### Looking through crystals of space group Pm-3m for a set value of bulk modulus

We have 15 crystals of space group Pm-3m and want the one whose bulk modulus is 63.1 GPa, give or take 8.0 GPa. Using SevenNet-l3i5 in SevenNet 0.13.0, we compute the bulk modulus candidate by candidate. For reference, these are the mean nearest-neighbour distances of the candidates from earlier calculations.

| candidate | mean nearest-neighbour distance (Å) |
|---|---|
| Ti3InN4 | 2.1902 |
| Mn3In4Ni8Re | 2.6083 |
| Hf3CrN4 | 2.2348 |
| Co4N | 2.0174 |
| V4CN3 | 2.0636 |
| Ca3PbO | 2.6426 |
| FeNi3O4 | 2.1321 |
| Y3TiN4 | 2.3873 |
| Ca3ZnO4 | 2.3646 |
| Pt4Se3S | 2.6268 |
| Ce3ZrO8 | 2.2929 |
| VAl3N | 2.1709 |
| MgZn3Se4 | 2.7061 |
| ZrHf3N4 | 2.2774 |
| ZrHf3C4 | 2.3344 |

Earlier results give a guide for crystals of space group Pm-3m: when the mean nearest-neighbour distance is larger, the bulk modulus is mostly lower.

1. We begin with Ce3ZrO8, which gives 187.8 GPa.
2. Above the target, so we choose Ca3PbO, whose mean nearest-neighbour distance of 2.6426 Å is larger, and obtain 60.8 GPa.

That is within the tolerance, so the search is over.